A band gap of 0.380 eV, with a tolerance of 0.090 eV, is to be found among 8 crystals of space group P2_1/m that contain phosphorus. Each candidate is calculated separately with PBE in Quantum ESPRESSO 7.5.

The mean atomic mass is already known for every candidate and is listed below.

| candidate | mean atomic mass (u) |
|---|---|
| KPH2 | 18.02 |
| Ga2AsP | 61.34 |
| Zr2CoP | 68.09 |
| Si2GeP4 | 36.10 |
| SiGe2P4 | 42.46 |
| In2AsP | 83.88 |
| Al2AsP | 39.96 |
| CsPH2O4 | 28.74 |

Previous results on crystals of space group P2_1/m that contain phosphorus were used as a guide. For these, a higher mean atomic mass has mostly been accompanied by a smaller band gap. For KPH2, taken as the first candidate, 2.134 eV is obtained. Too high a value is obtained, so the search moves to a higher mean atomic mass. Al2AsP, at 39.96 u, gives 0.432 eV. This is therefore the crystal that was being looked for, with the target of 0.380 eV met within tolerance.